We wish to determine the strain along [11-20] under uniaxial stress for which SiC (NiAs type) has a transverse strain of -0.24 %, allowing a tolerance of 0.02 %. Each trial is a calculation with PBE, carried out in VASP. The search is restricted to the settings at which runs can be performed, namely -2, -1, +1 and +2 %.

We begin at +1 %, which yields -0.12 %.
As the value found so far is too high and a crystal that is stretched in one direction usually shrinks across it, the search continues with +2 %. The result at this setting is -0.23 %.
The result therefore meets the target within the tolerance. In total, two runs were needed.